**Shear modulus among crystals of space group Pm that contain carbon**

Here the target is a shear modulus of 25.31 GPa, within 5.00 GPa. There are 14 crystals of space group Pm that contain carbon to choose from. We work through them one at a time with PET-MAD-S 1.6 in UPET 0.3.1.

Earlier calculations give the formation energy of each candidate. They are listed below.

```
candidate    formation energy (eV/atom)
GaIn3Tl4C6                       1.1763
TiVW2C2                         -0.4492
Ge5C3                            0.5688
ZrSi5Ge4C2                       0.1450
Ta8CN7                          -0.8696
Ta2WMoCN                        -0.5091
Si3GeSnC3                        0.4101
Cu2SeC2SN2                       0.1520
HfTaC2                          -0.9512
Si4GeSnC2                        0.3524
Si2Ge9C5                         0.6422
GeSnPb3C3                        1.1304
SiGePb4C2                        1.0163
Ti4NbRuC3N3                     -1.0911
```

For crystals of space group Pm that contain carbon, earlier results link formation energy and shear modulus. Where the formation energy is higher, the shear modulus is mostly lower. That steers the search. Our first choice is Si3GeSnC3. The calculation gives 55.66 GPa. A higher formation energy should bring the value down. So we try SiGePb4C2, at 1.0163 eV/atom. The result is 24.54 GPa. The search ends here. This crystal is the one.